Effect of biaxial strain in the (0001) plane on the volume per atom of Pt6RhIr (P-6m2)

This search finds the biaxial strain in the (0001) plane that brings the volume per atom of Pt6RhIr (P-6m2) to 14.731 Å³, with a tolerance of 0.030 Å³. All runs were done with r2SCAN in VASP. Only the settings -3.6, -2.4, -1.2 and 0 % can be used here, so any value in between has to be judged from these runs.

The first run, at 0 %, gives 15.103 Å³. The current value is too high, and stretching a crystal usually gives it more volume. This points to -2.4 % as the next setting. The run gives 14.726 Å³. This is acceptably close to the target of 14.731 Å³, so the search is complete. For reference, interpolating between the runs puts exactly 14.731 Å³ at about -2.37 %.